Among 12 point defects in crystals that contain aluminium, we seek one with a defect formation energy of 3.414 eV within 0.100 eV. The calculations use PET-OMat-S as implemented in UPET 0.3.1, one candidate at a time. The following table lists the maximum shift of a host atom of every candidate from earlier calculations.

```
candidate    crystal structure                                                                      defect  max. shift of a host atom (Å)
AlCu                       P-1                        Al vacancy (next to 3 Al and 8 Cu), cell of 29 atoms                          0.219
Al2InN3                   P3m1                                  Al vacancy (site 4 of 4), cell of 35 atoms                          0.397
AlAuO2                    R-3m                                                Au vacancy, cell of 27 atoms                          0.078
ThAl2Au2                P4/nmm                                         Au-on-Th antisite, cell of 30 atoms                          0.121
InAlN2                    P3m1                                   N vacancy (site 4 of 6), cell of 35 atoms                          0.148
Al3In2As3P2                R3m                 Al-on-As antisite (next to 3 Al and 1 In), cell of 30 atoms                          0.105
Al2GaAs3                    Cm                                  As vacancy (site 1 of 6), cell of 35 atoms                          0.378
Al5InAs6                    Cm                                           Li interstitial, cell of 25 atoms                          0.098
AlRu                 CsCl type                                            H interstitial, cell of 33 atoms                          0.106
AlGa3InSb5                 R3m                           Al-on-Ga antisite (site 2 of 3), cell of 30 atoms                          0.004
AlSb                  wurtzite  H interstitial, +0.8% biaxial strain in the (0001) plane, cell of 37 atoms                          0.629
Mg17Al6Tl6                  C2                                  Mg vacancy (site 2 of 9), cell of 28 atoms                          0.192
```

Earlier results for point defects in crystals that contain aluminium show that a larger maximum shift of a host atom mostly goes with a higher defect formation energy. This trend guides the choice of candidates. The first candidate is the H interstitial in AlRu. Its defect formation energy comes out as 0.283 eV. The result undershoots. A larger maximum shift of a host atom should help, so we take the As vacancy in Al2GaAs3 (0.378 Å). It returns 3.505 eV. The target, 3.414 eV, is thus met by this crystal. In total the search took two runs.